Which of 11 crystals that contain selenium has a volume per atom of 30.1 Å³, within 0.2 Å³? To find out, I calculated the volume per atom with r2SCAN+D3(BJ) in the unnamed plane-wave code for one candidate after another.

For all candidates the mean atomic mass was known beforehand, as listed here.

| candidate | structure | mean atomic mass (u) |
|---|---|---|
| H2Se6C7 | P-1 | 37.33 |
| In4TeSeS2 | P3m1 | 91.25 |
| CdSe | zinc blende | 95.69 |
| Zn3Te2Se | P3m1 | 88.39 |
| Ga4Te3Se | P3m1 | 92.58 |
| GeSn2Se5S | Cm | 81.89 |
| Cd5Te2Se2S | R3m | 100.73 |
| LaSe | rock salt | 108.94 |
| GeSe2 | C222_1 | 76.86 |
| Ga4Se3S | P3m1 | 68.48 |
| Ga3In3TeSe5 | Cm | 89.67 |

I chose candidates using a trend from earlier results for crystals that contain selenium. Within this group, a higher mean atomic mass is mostly accompanied by a larger volume per atom.

I started with CdSe, whose volume per atom came out as 28.4 Å³. Since the result was too low, the next candidate needed a higher mean atomic mass. I chose Cd5Te2Se2S, with 100.73 u, and got 30.0 Å³. With this result within the tolerance, the search is over after two runs, and this is the crystal I was after.